# Which biaxial strain in the (001) plane gives NbSF2 (P4/mmm) the right volume per atom

Here we're looking for the biaxial strain in the (001) plane that gives NbSF2 (P4/mmm) a volume per atom of 19.786 Å³, within 0.090 Å³. The calculations are done with SevenNet-l3i5 in SevenNet 0.13.0. The runs are limited to -4.5, -3, -1.5 and 0 %, with nothing in between.

The first run, at 0 %, gives 20.388 Å³.

So far the result is too high. The physics helps here: stretching a crystal usually gives it more volume. Following that, we pick -1.5 %, which comes out at 19.807 Å³.

This is close enough to 19.786 Å³, within the tolerance, so the search is done after two runs.